The following question is considered: which of 9 crystals that contain germanium has a maximum zone-centre phonon frequency without LO shift of 232.54 cm⁻¹, within 20.00 cm⁻¹? The maximum zone-centre phonon frequency without LO shift is obtained with r2SCAN in the unnamed code, one candidate after another.

The mean nearest-neighbour distance of each candidate is known from earlier calculations and is listed in the table below.

```
candidate	structure	mean nearest-neighbour distance (Å)
Li2GeF6	P321	1.837
Si3Ge	R3m	2.366
GeO2	rutile	1.877
GeO2	P4_12_12	1.745
SiGe2C3	P3m1	1.926
HfSi3Ge2N8	Cc	1.769
BaGe5	P6/mmm	2.765
Si4GeC3	P-43m	1.995
SiGe	P-6m2	2.399
```

In earlier results for crystals that contain germanium, the maximum zone-centre phonon frequency without LO shift mostly falls as the mean nearest-neighbour distance rises, a larger mean nearest-neighbour distance going with a lower maximum zone-centre phonon frequency without LO shift. This trend guides the selection. As the first candidate, Si3Ge is taken. Its maximum zone-centre phonon frequency without LO shift comes out as 499.66 cm⁻¹. Since the value exceeds the target, a candidate with a larger mean nearest-neighbour distance is chosen, namely BaGe5 (2.765 Å). The calculation yields 220.65 cm⁻¹. This crystal is therefore the one that was sought, and the search ends.